### Selecting from crystals of 5 elements by formation energy

Target: formation energy of -0.46 eV/atom ± 0.10 eV/atom among 11 crystals of 5 elements. Candidates are calculated one by one with r2SCAN in VASP.

The table lists the mean atomic mass, known beforehand, for each candidate.

| candidate | structure | mean atomic mass (u) |
|---|---|---|
| AlGaIn2Te3Se | Immm | 98.51 |
| AlGa2InAs3N | Cm | 65.00 |
| Mg2Ge2SeC2S | Fmm2 | 41.12 |
| Al3B3SbP2N3 | P31m | 28.26 |
| AlGa3SbAsP2 | Cm | 61.85 |
| LuScSiGeO7 | P1 | 39.33 |
| ZnBe5Cd3Hg3S12 | P31m | 59.76 |
| HfGa2Cu2SnO8 | Imm2 | 49.41 |
| Sr2CaMgCu4P4 | C2/m | 51.48 |
| AlGaIn6Sb6P2 | Imm2 | 98.63 |
| SrMgZrSnO6 | I-4 | 41.79 |

Among crystals of 5 elements, a higher mean atomic mass has mostly gone with a higher formation energy in earlier results. The search uses this to pick candidates. Run 1, SrMgZrSnO6: -2.83 eV/atom. The result is too low. Moving to a higher mean atomic mass, AlGaIn6Sb6P2 at 98.63 u gives -0.25 eV/atom. A straight line through the last two results puts the target at a mean atomic mass of about 94.00 u. Nearest remaining: AlGaIn2Te3Se (98.51 u), which gives -0.32 eV/atom. To bring the value down, AlGa3SbAsP2 is chosen for its lower mean atomic mass (61.85 u). Result: -0.41 eV/atom. That is within the tolerance around the target of -0.46 eV/atom, so this crystal is the answer. The search took four runs.